**The pressure at which Sr3AsN (Pm-3m) has the wanted shortest interatomic distance**

I looked for the pressure at which the shortest interatomic distance of Sr3AsN (Pm-3m) hits 2.399 Å (tolerance 0.008 Å), using PBEsol in the unnamed plane-wave code. Runs are only available at -2, -1, 0, 0.3, 0.7, 1.5, 3, 5, 7.5 and 10 GPa.

The first run, at 0 GPa, gives 2.520 Å. Since pressure usually brings the atoms closer together and the value so far is too high, 0.7 GPa is the next setting to try. It gives 2.510 Å. The last two runs, joined by a straight line, put the target near 8.47 GPa. The closest available, 7.5 GPa, gives 2.427 Å. A straight line through the last two runs reaches the target at about 9.79 GPa. The nearest available setting is 10 GPa, which gives 2.403 Å. This is within the tolerance, and the search is done.